Picking, from crystals of space group P4/mmm that contain oxygen, a crystal with a chosen elastic constant C33

We are given 12 crystals of space group P4/mmm that contain oxygen and need one with an elastic constant C33 of 227 GPa, to within 6 GPa. Candidates are calculated one by one using MACE-MPA-0 in MACE.

From earlier calculations we already have the formation energy for every candidate:

| candidate | formation energy (eV/atom) |
|---|---|
| Rb2TaNbO6 | −2.607 |
| LaTi2AgO6 | −2.875 |
| Ba3HfPb2O9 | −2.389 |
| K2TaNbO6 | −2.704 |
| Sr2TaRuO6 | −2.580 |
| SrTiAl2O6 | −2.747 |
| CaAl2PbO6 | −2.362 |
| Sr2RuPbO6 | −1.794 |
| CsNb2BiO7 | −2.317 |
| Cs2TaNbO6 | −2.433 |
| BaAl2SnO6 | −2.367 |
| KYSn2O6 | −2.174 |

Here we rely on earlier results for crystals of space group P4/mmm that contain oxygen, in which a higher formation energy mostly goes together with a lower elastic constant C33. The first candidate is LaTi2AgO6, whose elastic constant C33 comes out as 311 GPa. Too high, then. Next is Sr2TaRuO6, whose formation energy of −2.580 eV/atom is higher, and it yields 227 GPa. Since this crystal meets the target, the search is complete after two runs.